The aim here is to find the biaxial strain in the (10-10) plane that gives ScGe2SbTe5 (P3m1) a density of 6.054 g/cm³, within 0.006 g/cm³. All runs use rev-vdW-DF2, in VASP. Runs are available only at -0.5, 0, +0.5 and +1 %.

At 0 %, the first run gives 6.013 g/cm³.

So far the value is too low. It is known that stretching a crystal usually lowers its density. The search therefore moves to -0.5 %, which gives 6.054 g/cm³.

The result is close enough to the target. The search took two runs.